The search is among 12 crystals of space group I4_1/amd. The target is a density of 4.52 g/cm³, within 0.30 g/cm³. Calculations are made singly, with PBE in VASP.

For each candidate, the mean atomic mass is known in advance. The values are as follows.

```
candidate  mean atomic mass (u)
PdIrSi4                   68.50
Lu                       174.97
NaLaTe2                  104.27
Ga                        69.72
ZnSnN2                    53.03
Li2F                      10.96
ZrF2                      43.07
Cu                        63.55
As2Te                     92.48
Be2Pt                     71.03
Ir2B                     131.75
CaGeH4                    19.46
```

Earlier results for crystals of space group I4_1/amd show that those with a higher mean atomic mass mostly have a higher density. This is used to guide the choice.

A first calculation is made for PdIrSi4. It gives 7.17 g/cm³. This is too high. So a crystal with a lower mean atomic mass is taken next: ZrF2, with 43.07 u. It gives 5.96 g/cm³. By a linear estimate, a mean atomic mass of about 12.81 u is needed. The closest remaining candidate is Li2F (10.96 u). The result is 1.90 g/cm³. A straight line through the last two results puts the target at a mean atomic mass of about 31.68 u. Of the crystals left, CaGeH4 comes nearest, with 19.46 u. It gives 2.80 g/cm³. Among the untried candidates, none has a mean atomic mass between 19.46 u and 43.07 u. This interval is where the wanted crystal is expected, given the results so far and the search rule. The search is therefore ended without a hit. The closest value was 5.96 g/cm³, for ZrF2.